# Which biaxial strain in the (100) plane gives HfTi2NbN4 (P4mm) the in-plane stress we want

At what biaxial strain in the (100) plane does the in-plane stress of HfTi2NbN4 (P4mm) come to -8.69 GPa (within 0.90 GPa)? To find out, we ran PBEsol calculations in VASP. The available settings are -1.5, -0.75, +0.75 and +1.5 %, and no others can be run.

Our first run is at -0.75 %, with a result of -4.35 GPa. The value so far is too high. Since more stretching needs more tensile stress, the next setting to try is -1.5 %, and it gives -8.91 GPa. The target of -8.69 GPa is met within the tolerance, and the search ends here. An interpolation between the runs puts exactly -8.69 GPa at roughly -1.464 %.